The task is to find the shear strain between [001] and [100] at which CaH2 (Pnma) has a mean nearest-neighbour distance of 2.282 Å, to within 0.001 Å. The calculations use PBE in the unnamed plane-wave code. Only the settings 0, +2.25, +4.5 and +6.75 % are available for runs.

The first run, at 0 %, gives 2.291 Å. The first result, taken at an end of the range, was too high. This leaves only one direction open. Running with +2.25 % gives 2.290 Å. The direction was right, the step too short. Going further to +4.5 % gives 2.286 Å. From the last two runs, a linear estimate gives roughly +6.8 %. The nearest setting is +6.75 %, with a result of 2.282 Å. The value is close enough to the target, so the search ends after four runs.